Using AM05 in VASP, we calculate the density of states near the Fermi level of 13 crystals of space group P6_3/mmc one at a time until one reaches 0.79 states/eV per atom, within 0.03 states/eV per atom. The crystal structures had been relaxed beforehand with a different method, PBEsol. What we know beforehand is the mean atomic mass of every candidate, listed here:

```
candidate  mean atomic mass (u)
Fe2Pb                    106.30
CrMo2N                    64.48
Au2Ge                    155.52
Mo2AlN                    58.22
Mn3Ge                     59.36
VMo2N                     64.21
Au2Si                    140.67
ReB2                      69.28
WMo2N                     97.44
InAu2                    169.59
Fe2Ge                     61.44
RbZrBr3                   83.28
Fe3Sn                     71.56
```

Earlier results for crystals of space group P6_3/mmc show that those with a higher mean atomic mass mostly have a lower density of states near the Fermi level, and we use this to guide the choice of the next candidate. Beginning with WMo2N, we find a density of states near the Fermi level of 0.68 states/eV per atom. The result is too low, so we pick RbZrBr3, which has a lower mean atomic mass of 83.28 u. Its calculation gives 0.48 states/eV per atom. Contrary to the rule of thumb, RbZrBr3 takes us further from the target. The mean atomic mass evidently does not decide everything, and we go on from here. Since the result is below the target, we turn to a crystal with a lower mean atomic mass, namely Mo2AlN (58.22 u). It gives 0.79 states/eV per atom. The search is thus finished after three runs, since this crystal is the one we set out to find.